**Searching crystals of three elements for a wanted reflectance at 589 nm**

Here the search runs over crystals, not settings: 8 crystals of three elements, each calculated in turn with LAK in VASP, until one has a reflectance at 589 nm of 11 % within 1 %. Earlier calculations give the minimum direct gap of each candidate:

| candidate | structure | minimum direct gap (eV) |
|---|---|---|
| Mg2PN3 | Cmc2_1 | 5.43 |
| SrTiO3 | cubic perovskite | 2.82 |
| MgSiO3 | Cmcm | 6.19 |
| CdGeP2 | I-42d | 1.41 |
| MgGeP2 | I-42d | 2.23 |
| W3MoO12 | I4mm | 0.75 |
| CuInS2 | P-4m2 | 0.49 |
| YCuS2 | P-4m2 | 2.02 |

We can use a trend from earlier results: in crystals of three elements, a larger minimum direct gap usually comes with a lower reflectance at 589 nm. Candidate one is W3MoO12, and its reflectance at 589 nm is 24 %. To come down, we choose SrTiO3, whose minimum direct gap is larger, at 2.82 eV. Its result is 18 %. Fitting a straight line to the last two points suggests a minimum direct gap of about 5.23 eV. The candidate closest to that is Mg2PN3 (5.43 eV): 11 %. So this is the crystal we wanted, found after three runs.